At which pressure does the volume per atom of PbAsO3 (Fm-3m) come to 12.329 Å³, within 0.030 Å³? This was determined from PBEsol calculations performed in GPAW. Runs are available at 0, 2, 4 and 8 GPa and at no other settings.

An initial calculation at 0 GPa returned 12.383 Å³. It is known that pressure lowers the volume per atom. With the current value too high, the search moved to 2 GPa, where the result was 12.236 Å³. No setting met the tolerance. The target of 12.329 Å³ lies between the results for 0 GPa and 2 GPa, which are neighbouring settings, but neither result is close enough. The nearer of the two is 0 GPa, with 12.383 Å³, and linear interpolation between them places the target at about 0.7 GPa.